The task is to find which of 10 crystals of three elements has a bulk modulus of 31.99 GPa, to within 4.00 GPa. Calculations with PET-OMat-S+D3(BJ) in UPET 0.3.1 give the bulk modulus of one candidate at a time. For each candidate, earlier calculations already provide the volume per atom. The following table summarises these values.

```
candidate  structure  volume per atom (Å³)
Bi2Sb4Te9       C2/m                 32.67
CrAsO4          Cmcm                 11.46
ZrSnS4          P2/m                 22.31
AlGaCl6           C2                 22.83
MgCdCl4         P2/m                 23.74
Al4GaAs5         R3m                 22.81
ZrSn3S8         P2/m                 22.48
Na2MgSe2        Ibam                 24.41
Si3GeC4         P3m1                 10.67
Ca6GeO8        Fm-3m                 13.91
```

Earlier results indicate that, within crystals of three elements, the bulk modulus is mostly lower where the volume per atom is larger. This trend guides the selection.

1. The first candidate is Si3GeC4, and its bulk modulus is 208.25 GPa.
2. To bring the result down, the next candidate is Bi2Sb4Te9, whose volume per atom of 32.67 Å³ is larger. It gives 33.59 GPa.

This crystal is the one the search looks for, so the search ends.